Mean nearest-neighbour distance of ZnCd2Te2S (Imm2) as a function of biaxial strain in the (001) plane

We search for the biaxial strain in the (001) plane that brings the mean nearest-neighbour distance of ZnCd2Te2S (Imm2) to 2.585 Å within 0.001 Å, using LDA in VASP. The available runs cover -2, -1, 0, +1 and +2 % and no settings in between.

A first calculation at 0 % returns 2.571 Å. The current result is too low, and stretching a crystal usually moves its atoms apart. The search therefore tries +1 % next and obtains 2.578 Å. A straight line through the last two runs reaches the target at about +2.0 %. The nearest available setting is +2 %, which gives 2.585 Å. That result meets the tolerance, and the search ends after three runs.